## Biaxial strain in the (0001) plane needed for a given volume per atom in AlBN2 (R3m)

At what biaxial strain in the (0001) plane does the volume per atom of AlBN2 (R3m) come to 8.43 Å³, within a tolerance of 0.03 Å³? Calculations with LDA in VASP are used to find out. For this question the available runs cover -1.5, 0, +1.5 and +3 % only.

The first run, at 0 %, gives 8.01 Å³. Given that stretching a crystal usually gives it more volume, a result that is too low calls for a move toward +1.5 %. The run there gives 8.22 Å³. Taking a straight line through the previous two runs, the target falls at about +3.0 %, and the closest setting that can be used, +3 %, produces 8.43 Å³. This result lies within the tolerance, and the search ends.